Screening crystals of space group P4mm by band gap

Search among 8 crystals of space group P4mm for a band gap of 1.3 eV within 0.1 eV, calculating one candidate at a time with mBJ in VASP 6.6.1. Geometries come from an earlier relaxation with HSE06.

Each candidate with its known mean atomic mass:

```
candidate,mean atomic mass (u)
BaTaNO2,72.9
Sc2GaInN4,41.3
TiSnO3,42.9
SrTaNO2,62.9
YSc2InN4,43.7
Sc2AlInN4,36.0
PbTiO3,60.6
CaTaNO2,53.4
```

Among crystals of space group P4mm, a higher mean atomic mass has mostly gone with a larger band gap in earlier results. The choice follows this. First candidate: CaTaNO2, band gap 3.4 eV. To bring the result down, Sc2AlInN4 was tried, having a lower mean atomic mass of 36.0 u. It gives 1.1 eV. Linear estimate from the last two results: mean atomic mass about 37.5 u. Closest remaining is Sc2GaInN4, at 41.3 u, giving 1.3 eV. It is within tolerance, so this is the crystal sought.